Calculations with PBEsol in VASP 6.6.1 are used to determine the share of Ag replaced by Li at which the Young's modulus of AgCl (rock salt) comes to 28.8 GPa, within a tolerance of 2.0 GPa. In answering it, we can draw only on calculations at 0, 25, 50, 75 and 100 %, the settings at which runs are possible.

A first calculation at 75 % returns 44.6 GPa.

Because the value exceeds the target and one point alone does not reveal the trend, we add a run at 100 %, which yields 58.5 GPa.

If the last two results are joined by a straight line, the target falls at about 47 %. The closest setting on offer is 50 %, which gives 35.9 GPa.

From the last two points, a straight line hits the target at about 34 %. Running at 25 %, as close as the settings allow, yields 28.8 GPa.

The result is close enough to the target value of 28.8 GPa to fall within the tolerance, and the search is complete after four runs.